Screening crystals that contain vanadium by volume per atom

I am looking for a crystal among 11 crystals that contain vanadium whose volume per atom is 13.79 Å³, within 0.10 Å³. Each candidate is calculated in turn with PBE+U in VASP.

Here is the mean atomic mass of each candidate, known beforehand.

```
candidate,structure,mean atomic mass (u)
V3Cd2O8,C2/m,38.9
V2Cd3O8,Pmc2_1,43.6
SrVSiO5,C2/c,30.8
NaVBe4O7,P6_3mc,17.1
La4VCuO8,Cmmm,57.0
V4In2O9,C2/m,38.5
LiVPdO4,Imma,32.6
Li2VF6,P4_2/mnm,19.9
BaCa2V6O12,P-6,34.1
K2V8O17,C2/m,28.1
YVO3,Pnma,37.6
```

Earlier results for crystals that contain vanadium show that those with a higher mean atomic mass mostly have a larger volume per atom. This guides the choice of the next candidate.

Starting with YVO3, the volume per atom is 11.64 Å³. That is too low, so the next candidate should have a higher mean atomic mass: La4VCuO8, with 57.0 u. It gives 14.12 Å³. Too high, so I pick V2Cd3O8, whose mean atomic mass is lower at 43.6 u. Its result is 14.79 Å³. V2Cd3O8 does not follow the rule of thumb: its result moved away from the target. So mean atomic mass is not the whole story. The search goes on. Since the value is too high, a lower mean atomic mass is needed. V4In2O9 has 38.5 u and gives 13.84 Å³. So this is the crystal that fits the target of 13.79 Å³. The search ends after four runs.